**Finding the share of Zn replaced by Cd that gives ZnTe (zinc blende) a chosen band gap**

Our aim is a band gap of 0.660 eV for ZnTe (zinc blende), within 0.030 eV, by choosing the share of Zn replaced by Cd. We find the right setting through PBEsol calculations done with VASP 6.6.1. Keep in mind that runs are possible at 0, 25, 50, 75 and 100 % and at no other settings.

We begin at 25 %, which gives 1.012 eV. The value is above the target. With only one run we cannot yet tell the direction, so we try 0 % next, which gives 1.236 eV.

If we draw a straight line through the last two results, it meets the target near 64 %. We therefore run at 75 %, the closest available setting, and obtain 0.752 eV. A straight line through the last two runs reaches the target at about 89 %. The nearest setting available is 100 %, which gives 0.646 eV. The result is within the tolerance of the target value, so no further runs are needed. In total the search took four runs.